Calculations with LDA in GPAW 26.7.0 were used to determine the biaxial strain in the (001) plane at which the volume per atom of TiWO4 (I-4m2) reaches 10.47 Å³, within 0.04 Å³. No settings other than -1.5, 0, +1.5 and +3 % were considered in the calculations.

First, a run at +3 % is performed, giving 11.01 Å³. The next run used +1.5 %, which gave 10.74 Å³. This setting was chosen on the side indicated by physics, since stretching a crystal usually gives it more volume and the preceding value was too high.

The target is estimated at about 0.0 % by a straight line through the two latest runs. The nearest setting that can be used is 0 %, and it gives 10.48 Å³. The target 10.47 Å³ is thereby reached within the tolerance, and no further runs were made.